# Finding the biaxial strain in the (001) plane that gives HfO2 (P2_1/c) the wanted density

We're searching for the biaxial strain in the (001) plane that gives HfO2 (P2_1/c) a density of 9.751 g/cm³, plus or minus 0.020 g/cm³, by running PBE in Quantum ESPRESSO at several settings. Runs exist for -2, -1, 0, +1 and +2 %. Those are the only settings we can pick from.

The first run, at 0 %, gives 9.863 g/cm³. The current value is too high. It is known that stretching a crystal usually lowers its density. Following that, the next setting is +1 %, with a result of 9.754 g/cm³. So the result falls within the tolerance, and the search is finished after two runs.